**Finding the right biaxial strain in the (0001) plane for a target volume per atom of Ga5InSbAs5 (P3m1)**

Using GFN1-xTB in tblite 0.8.0, we search for the biaxial strain in the (0001) plane that gives Ga5InSbAs5 (P3m1) a volume per atom of 25.51 Å³, within a tolerance of 0.09 Å³. In this set of calculations, runs are possible at -2.4, -1.2, 0, +1.2 and +2.4 % and nowhere in between.

We start at 0 % and get 25.01 Å³. We are too low at the moment. Recall that stretching a crystal usually gives it more volume. Following that, we try +2.4 % next, which gives 25.90 Å³. The last two runs, joined by a straight line, point to roughly +1.3 %. We take +1.2 %, the nearest option, which gives 25.45 Å³. This is within the tolerance, and no further runs are needed.

For reference, every run from this section is collected in the following table, from first to last.

| strain (%) | volume per atom (Å³) |
|---|---|
| 0 | 25.01 |
| 2.4 | 25.90 |
| 1.2 | 25.45 |